Goal of this workflow: a density of states near the Fermi level of 0.44 states/eV per atom (within 0.01 states/eV per atom) for VB2 (P6/mmm), reached by adjusting the share of V replaced by Mo. Each run is a PBEsol calculation in VASP. Calculations are possible at 0, 33.3, 66.7 and 100 %, and at no other settings.

To begin, we calculate at 66.7 %. The result is 0.47 states/eV per atom.
This is too high. To find out which way the value moves, we make a second run at 100 % and get 0.48 states/eV per atom.
We reverse the direction of the search and run at 0 %. There the value is 0.39 states/eV per atom.
The target lies between the results at 0 % and 66.7 %, so we try 33.3 %, which sits between them. It gives 0.44 states/eV per atom.
This meets the target within the tolerance. The search took four runs in total.